### Which of the crystals that contain boron has the wanted volume per atom

Among 12 crystals that contain boron, we look for a volume per atom of 9.526 Å³ with a tolerance of 0.400 Å³. The volume per atom of each candidate is calculated with PET-MAD-S 1.6+D3(BJ) in UPET, one at a time.

For every candidate, the mean atomic mass is already known. It is listed in the table below.

```
candidate,mean atomic mass (u)
RbAgB2F8 (Amm2),30.58
Al2BAsP2 (I-4m2),33.61
GaBPN (P3m1),31.38
InB5Sb3N3 (C2),48.01
GaCu2BSe4 (I-4),65.44
AlB5Sb6 (Amm2),67.63
GaB2AsN2 (Cm),32.38
BP (zinc blende),20.89
Al5BN6 (P1),19.15
AlB5N6 (P-62m),13.76
InB7N8 (Imm2),18.91
AlB7P2N6 (Cm),15.54
```

Earlier results for crystals that contain boron show that those with a higher mean atomic mass mostly have a larger volume per atom. This rule guides the choice of the next candidate.

The first calculation is for GaBPN and gives 11.643 Å³.

Too high. Following the rule of thumb, we pick BP, with a lower mean atomic mass of 20.89 u. The result is 11.554 Å³.

To lower the result, we choose a lower mean atomic mass. The candidate AlB5N6 (13.76 u) gives 9.562 Å³.

The value is within the tolerance. This crystal is therefore the one sought, and the search ends after three runs.